To find a crystal with an elastic constant C12 of 35.5 GPa (within 1.0 GPa) among 12 crystals of space group P3m1 that contain phosphorus, I ran PET-OMAD-S calculations in UPET, one candidate after another. The candidates' formation energies, from calculations done earlier, are set out in this table:

<table>
<tr><th>candidate</th><th>formation energy (eV/atom)</th></tr>
<tr><td>InB2SbP2</td><td>0.2109</td></tr>
<tr><td>Ga2InBiP2</td><td>-0.1256</td></tr>
<tr><td>Al4AsP3</td><td>-0.5255</td></tr>
<tr><td>Tl2Pt4P3I3</td><td>-0.2636</td></tr>
<tr><td>AlGa5PN5</td><td>-0.5914</td></tr>
<tr><td>Al3Ga2BP6</td><td>-0.3408</td></tr>
<tr><td>In2AuP3</td><td>-0.0032</td></tr>
<tr><td>Al4Ga2P5N</td><td>-0.4452</td></tr>
<tr><td>Ga2SbP</td><td>-0.1868</td></tr>
<tr><td>In6As5P</td><td>-0.1946</td></tr>
<tr><td>Ga3AsP2</td><td>-0.3656</td></tr>
<tr><td>Ga3BiSbP</td><td>-0.0725</td></tr>
</table>

Earlier results for crystals of space group P3m1 that contain phosphorus show that those with a higher formation energy mostly have a lower elastic constant C12, and I used that to guide the choice.

The search began with Al4Ga2P5N, giving 68.1 GPa. Too high, so I moved to a crystal with a higher formation energy, namely Ga3BiSbP (-0.0725 eV/atom), which gave 35.1 GPa. So this is the crystal in question, and the search ended after two runs.